This search finds the thickness of a film with (10-10) faces that brings the density of states near the Fermi level of LiTlGe (P6_3mc) to 0.229 states/eV per atom, with a tolerance of 0.010 states/eV per atom. All runs were done with PBE in SIESTA. Before these calculations, all structures had been relaxed with PBEsol. Only the settings 3.9, 7.8, 11.7 and 15.6 Å can be used here, so any value in between has to be judged from these runs.

At 3.9 Å, the result is 0.540 states/eV per atom.

Starting from an extreme setting, the first result was too high. Settings on that side are exhausted by definition, so we move inward to 11.7 Å. The result there is 0.228 states/eV per atom. That meets the target within the tolerance, which ends the search after two runs.